# A crystal with a chosen band gap among crystals that contain gallium

Which of 12 crystals that contain gallium has a band gap of 1.3 eV, within 0.1 eV? The band gap was calculated with PBE+D3(BJ) in the unnamed code, one candidate at a time. Previous calculations already provide the mean nearest-neighbour distance for all candidates. They are collected in the table.

```
candidate     structure  mean nearest-neighbour distance (Å)
GaBiTeSe2           R3m                                2.794
GaAlN2            P-4m2                                1.910
GaS           NiAs type                                2.619
Ga3InTe4           P3m1                                2.628
GaSe                R3m                                2.459
GaInSeS           P-6m2                                2.509
GaInTeS             R3m                                2.591
Ga2CdPb2           Cmmm                                2.922
Ga3In3TeSe5          Cm                                2.540
Ga2SeS            P-3m1                                2.408
GaSb3Te2Se3S         Cm                                2.623
GaIn3TeSe3         P3m1                                2.652
```

Earlier results for crystals that contain gallium show that those with a larger mean nearest-neighbour distance mostly have a smaller band gap. This guides the choice of the next candidate.

1. The search begins with GaIn3TeSe3, which gives 0.4 eV.
2. Since the value is too low, the next candidate should have a smaller mean nearest-neighbour distance. That is Ga2SeS, at 2.408 Å, and it yields 1.2 eV.

This crystal meets the target of 1.3 eV and is the one we wanted. The search took two runs.